What biaxial strain in the (001) plane gives CdHgTeS (Pmm2) a volume per atom of 31.69 Å³, within 0.03 Å³? PBE calculations in VASP 6.6.1 provide the answer. The choice is limited to -1, 0, +1 and +2 %, since runs are possible only there.

The search starts at 0 %, which gives 31.35 Å³. The value so far is too low. Since stretching a crystal usually gives it more volume, the next setting is +2 %, which gives 31.70 Å³. The result is within the tolerance, and no further run is needed.